### Search among crystals that contain boron for a specified transverse speed of sound

To find which of 14 crystals that contain boron has a transverse speed of sound of 2.798 km/s within 0.100 km/s, calculations with PBE in the unnamed code were carried out candidate by candidate. For each candidate, the volume per atom is known from previous calculations and is shown in the table below.

| candidate | structure | volume per atom (Å³) |
|---|---|---|
| Li4GaBSb2 | R-3m | 17.282 |
| ScBS3 | R-3c | 19.462 |
| AlBSb2 | R3m | 24.137 |
| YInB2N4 | Cm | 12.843 |
| InBSbP | R3m | 22.338 |
| Zr3NbB8 | P6/mmm | 10.008 |
| AlBO3 | R-3c | 8.157 |
| ScAlB2N4 | P-42m | 9.004 |
| AlGa2B3P6 | Cm | 16.131 |
| LaGaB2O6 | R3 | 12.039 |
| ScNb2VB4 | Amm2 | 11.207 |
| Sc2B2S5O | C2 | 17.610 |
| BPO4 | I-4 | 10.998 |
| GaBPN | P3m1 | 12.027 |

For crystals that contain boron, earlier results indicate that the transverse speed of sound is mostly lower where the volume per atom is larger. This was taken into account when the candidates were chosen. The search was begun with InBSbP, for which 2.927 km/s was obtained. A crystal with a larger volume per atom was needed after this high value, and AlBSb2, at 24.137 Å³, was calculated, giving 2.888 km/s. Since the result corresponds to the target of 2.798 km/s, this crystal was taken as the one sought.